# Finding the thickness of a film with (11-20) faces that gives MoB2 (R-3m) the wanted surface energy

We look for the thickness of a film with (11-20) faces that gives MoB2 (R-3m) a surface energy of 2.91 J/m², within 0.01 J/m². Each run is a MACE-MPA-0 calculation in MACE. The available settings are 4.5, 6, 7.5 and 9 Å. No other values can be used.

Run 1 is at 4.5 Å. We get 2.86 J/m². The first run used the setting at one end of the range, and its value is too low. Only settings on one side are left. The next run uses 7.5 Å. It gives 3.10 J/m². The target lies between the results at 4.5 Å and 7.5 Å. So we try 6 Å, which lies between them. The result is 2.91 J/m². This is within the tolerance, so the search ends.